**A target effective electron mass among crystals that contain lanthanum**

Target: an effective electron mass of 0.16 mₑ, give or take 0.01 mₑ. Candidates: 9 crystals that contain lanthanum. Method: PBE+D3(BJ) in CP2K, one crystal per run. Here is the band gap of each candidate, known from earlier calculations:

| candidate | structure | band gap (eV) |
|---|---|---|
| NaLaSO | P4/nmm | 3.203 |
| La4Te3S3 | R3m | 0.836 |
| La2O3 | P-3m1 | 3.836 |
| LaAlO3 | cubic perovskite | 3.317 |
| RbLaS2 | R-3m | 2.439 |
| LaInTe3 | P3m1 | 0.551 |
| LaAlTe3 | P3m1 | 0.384 |
| LaIO | P4/nmm | 3.676 |
| Na2La2SeO3 | Imm2 | 2.368 |

In earlier results for crystals that contain lanthanum, band gap and effective electron mass mostly rise together: a larger band gap, a larger effective electron mass. That tells us where to look.

First candidate: Na2La2SeO3. Its effective electron mass comes out at 0.38 mₑ.

Too high. So next a crystal with a smaller band gap: La4Te3S3, whose band gap is 0.836 eV. It gives 0.58 mₑ.

La4Te3S3 went the wrong way, against the rule of thumb. The band gap does not decide everything. We continue. Since that is too high, we pick a crystal with a smaller band gap, namely LaAlTe3 at 0.384 eV. It gives 0.16 mₑ.

LaAlTe3 gives 0.16 mₑ, which meets the target of 0.16 mₑ. That took three runs.